The aim is to locate the pressure for which NbP (I4_1md) has a mean nearest-neighbour distance of 2.5183 Å, accurate to 0.0010 Å, and Quantum ESPRESSO 7.5 calculations at the PBEsol level serve this purpose. It should be kept in mind that the available settings are limited to 0, 2.5, 5 and 7.5 GPa.

The opening run is made at 5 GPa and returns 2.4977 Å. The result so far was too low, and since pressure usually brings the atoms closer together, the next run used 0 GPa, which gave 2.5184 Å. The result is therefore close enough to the target, and the search concluded after two runs. Between the calculated settings, exactly 2.5183 Å would correspond to roughly 0.02 GPa.